The question here is at which biaxial strain in the (001) plane the band gap of Sr2ZrHfO6 (I4/m) comes to 3.957 eV, to within 0.007 eV. Calculations with PBE in Quantum ESPRESSO 7.5 are used to find it. Keep in mind that runs are possible at -1.5, -1, -0.5 and 0 % and at no other settings.

Our starting point is −1.5 %. There the result is 3.975 eV.

Too high at the first, end-of-range setting. That leaves settings on one side only. The next, −1 %, gives 3.942 eV.

Since the neighbouring settings −1.5 % and −1 % give results on either side of the target of 3.957 eV, and both fall outside the tolerance, the search cannot succeed with the settings available. The nearer result belongs to −1 %, at 3.942 eV. Linear interpolation between the two suggests a setting of about −1.23 %.